To find the pressure at which the band gap of Cu2HgSiS4 (I-42m) comes to 0.512 eV, give or take 0.010 eV, I did a series of PBEsol runs in GPAW 26.7.0. I have 0, 2, 4, 6 and 8 GPa to choose from when setting up runs, and nothing in between.

At 6 GPa the result is 0.679 eV. Too high so far. With only one point the direction is unclear, so the second run is at 2 GPa, giving 0.576 eV. A straight line through the last two runs reaches the target at about −0.5 GPa. The nearest setting available is 0 GPa, which gives 0.508 eV. That is within the tolerance, so the search ends here.